We wish to know the strain along [1-100] under uniaxial stress at which the volume per atom of Cs3Bi2Br9 (P-3m1) comes to 38.24 Å³, give or take 0.04 Å³. Calculations with PBEsol, carried out in VASP, will settle the question. The calculations can be carried out only at the following settings: 0, +1.5, +3 and +4.5 %.

We begin at +4.5 % and obtain 38.77 Å³. As the current value is too high and stretching a crystal usually gives it more volume, the search moves to +1.5 %. This gives 38.24 Å³. This is within the tolerance, so the search stops here.